Among 12 crystals that contain caesium, a mean nearest-neighbour distance of 1.906 Å (tolerance 0.060 Å) is sought. Each candidate is calculated in turn with SevenNet-l3i5 using SevenNet. The following table gives the known mean atomic mass of every candidate.

```
candidate           mean atomic mass (u)
CsLaP2O7 (P4/mmm)                   40.5
Cs2Au2I5Br (Fmm2)                  137.4
CsAlS2 (C2/c)                       56.0
CsLaSn2O6 (I-42m)                   60.5
Cs3Rb3Br2O2 (Fmmm)                  84.7
CsBr (CsCl type)                   106.4
Cs2CdF4 (I4/mmm)                    64.9
CsGaTeSe (Pmm2)                    102.3
Cs3KBr4 (Im-3m)                     94.7
CsPbICl2 (P4/mmm)                  107.6
Cs2NaCoF6 (R-3m)                    46.2
CsSrFe4As4 (C2/m)                   74.4
```

Trend from earlier results, limited to crystals that contain caesium: higher mean atomic mass, mostly larger mean nearest-neighbour distance. Candidates are picked accordingly.

First calculated: Cs2Au2I5Br, at 2.943 Å. To bring the value down, Cs3Rb3Br2O2 is taken next, with a lower mean atomic mass of 84.7 u. It gives 3.086 Å. With Cs3Rb3Br2O2, the result went the wrong way, so the mean atomic mass is not all that counts. The search goes on from here. To bring the value down, CsLaP2O7 is taken next, with a lower mean atomic mass of 40.5 u. It gives 1.912 Å. The target value 1.906 Å is met by this crystal, and the search stops.